## Which of the crystals of space group I-42d has the wanted minimum direct gap

Which of 11 crystals of space group I-42d has a minimum direct gap of 2.212 eV, within 0.090 eV? The minimum direct gap is calculated with PBEsol in VASP, one candidate at a time. The table lists the mean atomic mass of each candidate, which is already known.

```
candidate  mean atomic mass (u)
LiAlTe2                      72
MgZnO2                       30
Zr2SiN4                      38
TiCdN2                       47
AlAuTe2                     120
RbInS2                       66
LiBS2                        20
GaInN2                       53
CdSnP2                       73
LiPN2                        16
SnO2                         50
```

Earlier results for crystals of space group I-42d show that those with a higher mean atomic mass mostly have a smaller minimum direct gap, and this guides the choice.

First, Zr2SiN4 is calculated, giving 1.439 eV. Since the result is too low, LiBS2 is chosen for its lower mean atomic mass (20 u). It gives 2.214 eV. That value lies within the tolerance, and the search among crystals ends here after two runs.